# Which strain along [0001] under uniaxial stress gives NbIr6W (P-6m2) the wanted transverse strain

Runs with PBEsol in VASP 6.6.1 determine at which strain along [0001] under uniaxial stress the transverse strain of NbIr6W (P-6m2) equals -0.44 %, within 0.05 %. The search is limited to the settings -2, -1, +1 and +2 %.

At +1 %, the first calculation yields -0.23 %. Because a crystal that is stretched in one direction usually shrinks across it, a result that is too high points to +2 % as the next setting. That run gives -0.44 %. The target of -0.44 % is met within the tolerance, so no further run is needed.